Among 8 crystals with the spinel structure, the aim was to find one with a minimum direct gap of 0.295 eV within 0.040 eV. The minimum direct gap was calculated for one candidate at a time with PBEsol in GPAW 26.7.0.

The formation energy of each candidate, known from earlier calculations, is listed below.

```
candidate  formation energy (eV/atom)
Y2CdSe4                        -1.510
ZnIn2O4                        -1.572
ZnIn2Se4                       -0.531
Mg2SnO4                        -2.312
In2CdSe4                       -0.529
In2HgS4                        -0.535
ZnIn2S4                        -0.671
Y2MgSe4                        -1.702
```

Candidates were selected using the trend found earlier for crystals with the spinel structure: a higher formation energy mostly came with a smaller minimum direct gap.

The first candidate was ZnIn2O4, for which the minimum direct gap came out as 1.290 eV. As the last result was too high, the search moved to a higher formation energy and took In2CdSe4 (-0.529 eV/atom), giving 0.282 eV. This crystal met the requirement, and the search ended after two runs.